## Data on Ni3S2 (R32): density versus biaxial strain in the (11-20) plane

At which biaxial strain in the (11-20) plane does the density of Ni3S2 (R32) come to 5.99 g/cm³, within 0.01 g/cm³? The question was answered with PET-MAD-S 1.6 calculations carried out in UPET. Runs are available at 0, +1.2, +2.4 and +3.6 % and at no other settings, which means the setting in question can only be one of these.

The first run, at 0 %, gives 6.07 g/cm³. It is known that stretching a crystal usually lowers its density. With the current value too high, this pointed the search toward +2.4 %, and the run there gave 5.92 g/cm³. A straight line through the last two runs reaches the target at about +1.3 %, so the nearest available setting, +1.2 %, is taken next and gives 5.99 g/cm³. The run at +1.2 %, with 5.99 g/cm³, meets the target of 5.99 g/cm³, and the search ends after three runs.